This search goes through 11 crystals that contain sulfur for a minimum direct gap of 2.24 eV, within 0.08 eV. SCAN calculations in GPAW treat one candidate at a time. The crystal structures were relaxed beforehand with PBE. The mean atomic mass of each candidate is already known:

```
candidate          mean atomic mass (u)
PbSO4 (Pmn2_1)                       51
Be3HgSeS3 (P3m1)                     50
KAg2PS4 (I-42m)                      52
Zn2SeS (P3m1)                        60
Cd3HgSe2S2 (P3m1)                    95
Zr3HfS8 (P-4m2)                      59
MgZn3Se2S2 (P3m1)                    55
MgHg3S4 (Amm2)                       94
ZnS (zinc blende)                    49
SnPb2SeS2 (Cm)                      113
MgCd3S4 (Amm2)                       61
```

Earlier results for crystals that contain sulfur suggest that a higher mean atomic mass usually comes with a smaller minimum direct gap. The search uses this. The search starts with Zn2SeS, which gives 1.86 eV. Too low. Next comes KAg2PS4, with a lower mean atomic mass of 52 u. Result: 2.27 eV. A match. Search finished after two runs.